The question is which of 10 crystals of space group Pm has a transverse speed of sound of 3.52 km/s, within 0.07 km/s. I calculate the transverse speed of sound with PBEsol in the unnamed code, one candidate at a time. The volume per atom of each candidate is known from earlier calculations and appears in the table below.

| candidate | volume per atom (Å³) |
|---|---|
| AlGa5As3PN2 | 18.01 |
| MgZn2CdTe4 | 30.75 |
| GaIn3P4 | 23.98 |
| In4TeS3 | 25.27 |
| BaNa4SrCd2Sb4 | 29.58 |
| AlGaIn2P4 | 22.67 |
| Zr2TiPtSi4 | 15.82 |
| Zr2TiNiSi4 | 15.15 |
| Zr2TiPdSi4 | 15.83 |
| Si7PbC8 | 11.16 |

For crystals of space group Pm, earlier results show the transverse speed of sound mostly falling as the volume per atom rises. I use this to pick the next candidate.

I start with In4TeS3, which gives 1.86 km/s. That is too low, so I take a crystal with a smaller volume per atom next: Zr2TiPtSi4, whose volume per atom is 15.82 Å³. It gives 2.58 km/s. Since the result lies below the target, I pick Si7PbC8, whose volume per atom is smaller at 11.16 Å³. It gives 5.78 km/s. The linear estimate from the last two results points to a volume per atom of about 14.45 Å³. Zr2TiNiSi4 is nearest among those left, with 15.15 Å³, and comes out at 2.61 km/s. After four runs, the search ends without a match. The results so far and the rule behind the search point to a crystal with a volume per atom between 11.16 Å³ and 15.15 Å³, but none of the untried candidates lies in that range. The closest value comes from Zr2TiNiSi4, at 2.61 km/s.